## Finding the biaxial strain in the (0001) plane that gives SrCu5 (P6/mmm) a chosen volume per atom

Our target is a volume per atom of 15.89 Å³ for SrCu5 (P6/mmm), within 0.04 Å³. We vary the biaxial strain in the (0001) plane and calculate each setting with AM05 in SIESTA. Here the calculation accepts only a few settings, namely 0, +1.5, +3 and +4.5 %.

At 0 %, our first run yields 15.35 Å³.

The last value is too low, and stretching a crystal usually gives it more volume. So we step to +1.5 %, where the calculation returns 15.65 Å³.

If we draw a straight line through the last two results, it hits the target near +2.7 %. At +3 %, the nearest setting, we obtain 15.91 Å³.

That meets the target: at +3 % the value is 15.91 Å³.